### Biaxial strain in the (001) plane as a route to a target density in Zr2HfMoC2N2 (Cm)

The aim is to find the biaxial strain in the (001) plane at which Zr2HfMoC2N2 (Cm) has a density of 8.43 g/cm³, within 0.01 g/cm³. Each run is a MACE-MPA-0 calculation in MACE. Runs can only be done at 0, +0.75, +1.5 and +2.25 %.

The first run, at 0 %, gives 8.64 g/cm³. So far the result is too high. It is known that stretching a crystal usually lowers its density. This points to +0.75 % as the next setting, which gives 8.57 g/cm³. Drawing a straight line through the last two results puts the target near +2.25 %. The next run is at +2.25 %, the nearest setting available, and gives 8.43 g/cm³. That meets the target within the tolerance, so the search finishes with three runs.